Locating the strain along [010] under uniaxial stress at which Si2GeSnO8 (Pmmm) reaches a target minimum direct gap

Calculations with rSCAN in VASP 6.6.1 determine at which strain along [010] under uniaxial stress the minimum direct gap of Si2GeSnO8 (Pmmm) comes to 3.11 eV within 0.01 eV. The available settings are limited to 0, +0.8, +1.6 and +2.4 %.

The search begins at 0 %, which gives 3.21 eV. The result at the extreme setting exceeds the target, which leaves settings on a single side. Of these, +0.8 % is the next to run, and it returns 3.16 eV. The last two runs define a straight line that meets the target at about +1.60 %. We therefore calculate at +1.6 %, the nearest option, which gives 3.11 eV. The search therefore ends after three runs, since the result falls within the tolerance.